### Setting the density of SiGe (Cm) by varying the biaxial strain in the (001) plane

Which biaxial strain in the (001) plane gives SiGe (Cm) a density of 3.81 g/cm³, allowing 0.01 g/cm³? The answer comes from calculations with CHGNet 0.3.0, run in the chgnet package. Runs can only be done at -1.6, -0.8, 0, +0.8 and +1.6 %. Nothing in between is available.

At 0 %, the first calculation yields 3.79 g/cm³. We know that stretching a crystal usually lowers its density. With the value so far too low, the next setting to try is -1.6 %. It gives 3.84 g/cm³. The linear estimate from the last two runs puts the target near -0.64 %. We run at -0.8 %, the closest setting, and obtain 3.81 g/cm³. This meets the tolerance, which ends the search after three runs.

All runs from this section appear below in the order of calculation.

```
strain (%),density (g/cm³)
0,3.79
-1.6,3.84
-0.8,3.81
```